# Searching films that contain yttrium for a chosen density of states near the Fermi level

Here is our question. Which of 14 films that contain yttrium has a density of states near the Fermi level of 1.257 states/eV per atom, within 0.020 states/eV per atom? We calculate the density of states near the Fermi level for one candidate at a time, using r2SCAN in the unnamed code. Here is a table of the mean nearest-neighbour distance for all candidates. The values come from earlier calculations.

| candidate | crystal structure | film | mean nearest-neighbour distance (Å) |
|---|---|---|---|
| YCu(110) | CsCl type | 14.5 Å | 2.8566 |
| Y2AlRe2Sb(010) | Amm2 | 6.3 Å | 2.6623 |
| Y4Ni3Si(001) | – | 11 Å, Si at the surface | 2.5993 |
| LuYS2(001) | – | 11 Å, Y at the surface | 2.6849 |
| YGaPt2(10-10) | P6_3/mmc | 11.3 Å | 2.6415 |
| YB6(111) | Pm-3m | 11.7 Å | 1.8033 |
| YPt2Ge2(110) | P4/nmm | 4.2 Å | 2.5244 |
| Y2CO(10-10) | R-3m | 5.0 Å | 2.2299 |
| YRh2Ge2(100) | I4/mmm | 6.1 Å | 2.5360 |
| YGe3(001) | Cmcm | 5.8 Å | 2.6039 |
| YScSb(100) | P4/nmm | 6.4 Å | 3.0572 |
| YNi2B2C(100) | I4/mmm | 5.3 Å | 1.8242 |
| YNi2Si2(100) | I4/mmm | 3.9 Å | 2.3393 |
| Y2Sc2Si3(11-20) | P-6m2 | 7.1 Å | 2.6623 |

Earlier work on films that contain yttrium gives us a hint. If the mean nearest-neighbour distance is larger, the density of states near the Fermi level is mostly higher as well. We follow this hint when choosing.

First we calculate YPt2Ge2(110). The result is 0.418 states/eV per atom.

The target is higher than this. We move to a crystal with a larger mean nearest-neighbour distance. That is YScSb(100), at 3.0572 Å. The result is 1.269 states/eV per atom.

With 1.269 states/eV per atom, YScSb(100) is within the tolerance. So YScSb(100) is our result. The search needed two runs.